**Finding the strain along [001] under uniaxial stress that gives W2Si3Ge (Pm) a chosen volume per atom**

Let me now determine at which strain along [001] under uniaxial stress the volume per atom of W2Si3Ge (Pm) equals 14.04 Å³ to within 0.03 Å³. I calculate it with PBEsol, running VASP. The runs I have available cover -3, -1.5, 0, +1.5 and +3 % and nothing in between.

Starting at 0 %, I find 13.76 Å³. Since the value is too low and stretching a crystal usually gives it more volume, I shift to +1.5 %. The result there is 13.90 Å³. The linear estimate from the last two runs is about +3.0 %. The nearest setting I can use is +3 %, and there I obtain 14.05 Å³. That meets the target 14.04 Å³ within the tolerance, and I stop.